We look for the strain along [0001] under uniaxial stress at which GaAlAs2 (R3m) has a density of 4.525 g/cm³, within 0.004 g/cm³, using PBEsol calculations in VASP. Calculations are available only at the following settings: -1.5, -0.75, 0, +0.75 and +1.5 %.

At 0 %, the result is 4.486 g/cm³. So far the result is too low. It is known that stretching a crystal usually lowers its density. The search therefore continues with −1.5 % and obtains 4.526 g/cm³. This lies within the tolerance of the target, so the search ends after two runs. Interpolating between the runs puts the exact value of 4.525 g/cm³ at about −1.463 %.